Among 14 crystals of space group P-3m1, the aim is a formation energy of -0.839 eV/atom within 0.050 eV/atom. Candidates are calculated one after another with PBE in GPAW. The following table lists the known mean atomic mass of every candidate.

```
candidate   mean atomic mass (u)
VWAs2                       96.2
Hf2TiC2N                    73.8
SiCO4                       17.3
Te2SeO9                     39.8
Ba2SrO3                     68.4
Ti2CrN3                     31.6
In3CuAu2                   133.7
Sr2ZrGeS6                   53.1
MnFeNi2Ge2                  62.2
Cd6SeS5                     76.1
BaSrMg4Sb4                  80.9
NiPdBi2                    145.8
MgMn2Te3                    86.2
SrMg2N2                     32.8
```

For crystals of space group P-3m1, earlier results point to a trend: a higher mean atomic mass mostly comes with a higher formation energy. The choice of candidates follows it.

First comes SrMg2N2, whose formation energy comes out as -0.675 eV/atom. For SiCO4, chosen for its lower mean atomic mass of 17.3 u after a result that was too high, the calculation gives -1.310 eV/atom. According to a straight line through the last two results, the target corresponds to a mean atomic mass near 28.8 u. Ti2CrN3, whose mean atomic mass of 31.6 u is closest among those left, yields -1.260 eV/atom. In total, three runs were made. The results of those runs and the rule used to choose candidates suggest that the wanted crystal should have a mean atomic mass from 31.6 u to 32.8 u. No candidate left untried lies in that range. The closest result was -0.675 eV/atom, for SrMg2N2.